A prescribed density for SrTiNbSnO6 (F-43m) and the pressure required to reach it

The aim is to find the pressure that brings the density of SrTiNbSnO6 (F-43m) to 5.81 g/cm³, within 0.01 g/cm³. This is done by a sequence of calculations with CHGNet 0.3.0 in the chgnet package. The settings open to calculation are restricted to 0, 2.5, 5 and 7.5 GPa.

A first calculation is made at 0 GPa, giving 5.65 g/cm³. The value obtained so far is too low. Since pressure raises the density, the next run is made at 2.5 GPa, which gives 5.73 g/cm³. From a straight line through the two most recent results, the target is expected at about 5.0 GPa. At 5 GPa, the closest setting available, 5.81 g/cm³ is obtained. This is within the tolerance, and the search ends.